# Finding the biaxial strain in the (001) plane at which AlPO4 (I-4) reaches the wanted band gap

Using HSE06@PBE in GPAW 26.7.0, I looked for the biaxial strain in the (001) plane that brings the band gap of AlPO4 (I-4) to 7.74 eV, to within 0.01 eV. The crystal structures were relaxed beforehand with a different method, r2SCAN. Keep in mind that we can run it at -2.25, -1.5, -0.75 and 0 %, and at no other setting.

At 0 %, the first calculation gave 7.67 eV. The first run was at one end of the available settings, and its result came out too low. That leaves only the settings on one side, so the next run used −0.75 %, which gives 7.71 eV. A linear estimate from the last two runs gives about −1.31 %. The next run was therefore at −1.5 %, the nearest available setting, with a result of 7.74 eV. That meets the target within the tolerance, so there was no need to go further. In all, the search used three runs.